Our goal is a crystal with an electron affinity of 0.914 eV, allowing 0.200 eV either way. There are 12 films with (010) faces to choose from, and each calculation, done with HSE06@PBE in GPAW, covers one of them. Keep in mind that the geometries come from an earlier relaxation with r2SCAN. From earlier calculations we already know the band gap of every candidate:

\begin{tabular}{lrrr}
\hline
candidate & crystal structure & film & band gap (eV) \\
\hline
HfO2(010) & P2\_1/c & 5.2 Å & 3.5 \\
CdP2(010) & Pna2\_1 & 5.5 Å & 1.5 \\
AlIn2Sb2As(010) & Imm2 & 6.6 Å & 0.8 \\
Ga6As5P(010) & Cm & 6.0 Å & 0.9 \\
AlB2N3(010) & Cc & 4.0 Å & 3.9 \\
CaH2(010) & Pnma & 5.3 Å & 4.3 \\
Ge2SnN4(010) & P2\_1/m & 4.8 Å & 0.9 \\
Al2Ga2AsP3(010) & Cm & 5.9 Å & 1.2 \\
Na5LiC6(010) & Imm2 & 6.1 Å & 4.6 \\
Al2In3As3P2(010) & Cm & 8.3 Å & 1.9 \\
NaHO(010) & P2\_1/m & 6.7 Å & 4.3 \\
Au2O3(010) & Fdd2 & 12.8 Å & 1.3 \\
\hline
\end{tabular}

For films with (010) faces, earlier results show the band gap and the electron affinity mostly moving in opposite directions, so a larger band gap suggests a smaller electron affinity. That guides our choice.

As a first try we take HfO2(010). The calculated electron affinity is 1.632 eV.

Since the result exceeds the target, the next candidate has a larger band gap. This is CaH2(010) (4.3 eV), which gives 0.877 eV.

This crystal meets the target, and we have found it after two runs.